Screening crystals of three elements for a target maximum zone-centre phonon frequency without LO shift

Among 10 crystals of three elements, which reaches a maximum zone-centre phonon frequency without LO shift of 185 cm⁻¹ to within 9 cm⁻¹? SIESTA calculations with PBE+D3, one candidate at a time, will tell. Earlier calculations give the following mean nearest-neighbour distances for the candidates.

```json
[
  {"candidate": "LaAlSi (I4_1md)", "mean nearest-neighbour distance (Å)": 2.71},
  {"candidate": "ZnHg2Te3 (Imm2)", "mean nearest-neighbour distance (Å)": 2.73},
  {"candidate": "GaInS2 (P-6m2)", "mean nearest-neighbour distance (Å)": 2.47},
  {"candidate": "Mg2PCl (R3m)", "mean nearest-neighbour distance (Å)": 2.48},
  {"candidate": "In5AsP4 (I-4)", "mean nearest-neighbour distance (Å)": 2.58},
  {"candidate": "ZnCd3S4 (P-43m)", "mean nearest-neighbour distance (Å)": 2.41},
  {"candidate": "Mg4TeSe3 (P-43m)", "mean nearest-neighbour distance (Å)": 2.62},
  {"candidate": "HgCdSe2 (P3m1)", "mean nearest-neighbour distance (Å)": 2.64},
  {"candidate": "HgCdSe2 (P-4m2)", "mean nearest-neighbour distance (Å)": 2.64},
  {"candidate": "Al5P4N (Imm2)", "mean nearest-neighbour distance (Å)": 2.20}
]
```

Guide for the choice: in earlier results for crystals of three elements, the maximum zone-centre phonon frequency without LO shift was mostly lower where the mean nearest-neighbour distance was larger.

We start with GaInS2 and obtain 337 cm⁻¹.

Since that is too high, HgCdSe2 (P-4m2), with a larger mean nearest-neighbour distance of 2.64 Å, is next. Result: 195 cm⁻¹.

The value exceeds the target, so the next candidate has a larger mean nearest-neighbour distance. LaAlSi, at 2.71 Å, gives 429 cm⁻¹.

Against the rule of thumb, the value for LaAlSi is further from the target. The mean nearest-neighbour distance is clearly not the whole story. Since that is too high, ZnHg2Te3, with a larger mean nearest-neighbour distance of 2.73 Å, is next. Result: 184 cm⁻¹.

The crystal fits the target 185 cm⁻¹. The search is finished.